The question was which of 12 point defects in crystals that contain selenium reaches a change in volume per atom of 1.825 % within 0.300 %, and we answered it by calculating one candidate at a time with PBE+D3(BJ) in GPAW.

The table below lists the distance to the site's neighbours of each candidate, as known from earlier calculations.

```
candidate   crystal structure                                                                 defect  mean distance to neighbours (Å)
Sn2Se3S                  P3m1                                              N-doped, cell of 24 atoms                           2.2089
Al2SeS                  P-6m2  Sb-doped, −2.25% biaxial strain in the (0001) plane, cell of 32 atoms                           2.6664
Ga3InSe2S2               P3m1                                                                 25% Sb                           2.7518
Ga3InTeSe3                 P1                                             Si-doped, cell of 32 atoms                           2.4123
HfSe2               CdI2 type                        12.5% P, −1% biaxial strain in the (0001) plane                           2.5530
VMoSe2S2                P-6m2                                              I-doped, cell of 24 atoms                           2.7098
Al4TeSeS2                P3m1    I-doped, +1.5% biaxial strain in the (0001) plane, cell of 32 atoms                           2.8700
W2Se3S                   P3m1                                             Cl-doped, cell of 24 atoms                           2.4794
Hf5Se8S2                 P3m1                                                               12.5% Sb                           3.0160
ZrSe2               CdI2 type                      25% Lu, +0.75% biaxial strain in the (0001) plane                           2.7507
ZrSn3Se4S4               P3m1                                             Bi-doped, cell of 36 atoms                           3.0200
MoTeSe                   Pmma                                             Bi-doped, cell of 24 atoms                           2.9288
```

Among point defects in crystals that contain selenium, a larger distance to the site's neighbours has mostly gone with a larger change in volume per atom in earlier results, and this guides which candidate to try.

A first calculation for Bi-doped MoTeSe yields a change in volume per atom of 4.428 %. Too high, so a smaller distance to the site's neighbours was needed next. Sb-doped Al2SeS, with a distance to the site's neighbours of 2.6664 Å, yields 1.697 %. The result falls within the tolerance, so this is the crystal the search was looking for.